For Sc2GeTe2Se2 (Pmm2), at which share of Sc replaced by Bi does the volume per atom come to 28.26 Å³ within 0.30 Å³? This is settled by PBE calculations in VASP 6.6.1. The set-up allows 0, 25, 50, 75 and 100 % only, so any answer has to come from one of these.

The first run, at 75 %, gives 31.19 Å³. Too high so far. A second run at 100 % is needed to see which way to move. Result: 32.72 Å³. The last two runs, joined by a straight line, point to roughly 27 %. Running at 25 %, the nearest available, gives 28.33 Å³. That is near enough to 28.26 Å³. Search finished after three runs.